The search covers 8 point defects in crystals that contain arsenic and seeks a change in volume per atom of 2.59 %, within 0.10 %, using PET-OMat-S in UPET for one candidate after another. The following table gives the distance to the site's neighbours of each candidate from earlier calculations.

| candidate | crystal structure | defect | mean distance to neighbours (Å) |
|---|---|---|---|
| BAs | zinc blende | 3.7% Te | 2.24 |
| ZnCdSi2As4 | I-4 | Au-doped, cell of 64 atoms | 2.55 |
| Al3Ga3As4P2 | P3m1 | Mg-doped, cell of 36 atoms | 2.56 |
| TiAs | P6_3/mmc | Ge-doped, cell of 32 atoms | 2.56 |
| AlInAsP | R3m | Ge-doped, cell of 28 atoms | 2.44 |
| Al2Ga3As5 | R3m | P-doped, cell of 30 atoms | 2.41 |
| AlGa4As5 | R3m | Cd-doped, cell of 40 atoms | 2.60 |
| GaInAsP | Cm | 25% Pb | 2.76 |

The search relies on a trend from earlier results for point defects in crystals that contain arsenic: where the distance to the site's neighbours is larger, the change in volume per atom is mostly larger as well.

The first result, for Au-doped ZnCdSi2As4, is 0.33 %.

The value is too low, so GaInAsP with 25% Pb, with a larger distance to the site's neighbours of 2.76 Å, comes next and gives 5.20 %.

By a linear estimate, the target corresponds to a distance to the site's neighbours of about 2.65 Å. Of the candidates left, Cd-doped AlGa4As5 with 2.60 Å comes closest and returns 0.97 %.

The search ends without a match. The results so far and the rule that guides the search place the wanted crystal at a distance to the site's neighbours between 2.60 Å and 2.76 Å, but no untried candidate falls in that range. The closest result belongs to Cd-doped AlGa4As5, at 0.97 %.